# A crystal of specified maximum zone-centre phonon frequency without LO shift from crystals of two elements

Target: a maximum zone-centre phonon frequency without LO shift of 221 cm⁻¹ within 10 cm⁻¹, among 11 crystals of two elements. Each candidate is calculated in turn with PET-MAD-S 1.6 in UPET.

The mean nearest-neighbour distance of each candidate is known from earlier calculations:

```
candidate         mean nearest-neighbour distance (Å)
TiW (Cmmm)                                      2.725
Nb3Ir (Pm-3n)                                   2.651
Al5Cu (Cmmm)                                    2.722
V4Au5 (I4/mmm)                                  2.639
PtPb2 (fluorite)                                2.931
SiGe7 (Amm2)                                    2.432
ZrV9 (P-6m2)                                    2.689
Si2Ge (Imm2)                                    2.370
Cu3Bi (Fm-3m)                                   2.744
MoP2 (Cmc2_1)                                   2.272
YRh (CsCl type)                                 2.958
```

Earlier results for crystals of two elements show that a larger mean nearest-neighbour distance mostly goes with a lower maximum zone-centre phonon frequency without LO shift. This guides the choice among the candidates.

For Al5Cu, the first candidate, the maximum zone-centre phonon frequency without LO shift is 354 cm⁻¹. This is too high, so a crystal with a larger mean nearest-neighbour distance comes next: PtPb2, with 2.931 Å. It gives 102 cm⁻¹. To bring the value up, Cu3Bi with a smaller mean nearest-neighbour distance (2.744 Å) is calculated next: 125 cm⁻¹. The result is too low, so TiW follows, with a smaller mean nearest-neighbour distance of 2.725 Å. It yields 226 cm⁻¹. This crystal meets the target 221 cm⁻¹ within the tolerance and ends the search after four runs.